### Finding a crystal with a specified mean nearest-neighbour distance among crystals that contain yttrium

We ask which of 11 crystals that contain yttrium has a mean nearest-neighbour distance of 1.9887 Å, within 0.0300 Å. We compute the mean nearest-neighbour distance for one candidate at a time with PET-MAD-S 1.6 in UPET. The mean atomic mass is already known for every candidate, as listed below.

```
candidate  structure  mean atomic mass (u)
LaYPt4Ge4       P4mm                   130
LuYCl2F4      I4/mmm                    51
YSnSbS4        I-4m2                    65
Y3GaP4         Pm-3m                    58
Y4As2Se3       P-6m2                    82
YAlIn2N4       I-4m2                    50
YGa3N4          Pmmm                    44
Y5Si3C      P6_3/mcm                    60
YSc4Al2N7       I4mm                    30
Y4N3F3            C2                    45
YScAl4N6          Pm                    27
```

Earlier results for crystals that contain yttrium show that a higher mean atomic mass mostly goes with a larger mean nearest-neighbour distance. This trend guides the choice of candidates.

We start with Y4As2Se3, which gives 2.8391 Å. The result is too high. We therefore pick a crystal with a lower mean atomic mass: YScAl4N6, at 27 u. It gives 1.9811 Å. It matches 1.9887 Å within the tolerance. The search ends after two runs.